# Identifying a crystal with a specified bulk modulus among crystals of space group Cmcm

The aim was to find which of 9 crystals of space group Cmcm has a bulk modulus of 272.53 GPa, within 6.00 GPa. Candidates were calculated one after another using PET-OMAD-S in UPET 0.3.1.

Earlier calculations provide the mean nearest-neighbour distance for every candidate. These values are given in the following table.

| candidate | mean nearest-neighbour distance (Å) |
|---|---|
| BaSn | 3.27 |
| Zr3AlN | 2.37 |
| YVAl6 | 2.76 |
| YScInN3 | 2.24 |
| NaLiCrO4 | 1.79 |
| Hf3AlC | 2.38 |
| NiB | 1.93 |
| YGe | 2.80 |
| NaMg2 | 3.18 |

For crystals of space group Cmcm, earlier results indicate that the bulk modulus is mostly lower where the mean nearest-neighbour distance is larger. The choice of candidates follows this trend.

1. We started with YGe, which gave 80.51 GPa.
2. Since the value was below the target, we chose a crystal with a smaller mean nearest-neighbour distance. The choice was NiB, at 1.93 Å, which gave 270.86 GPa.

It is therefore the crystal that was looked for. The search required two runs.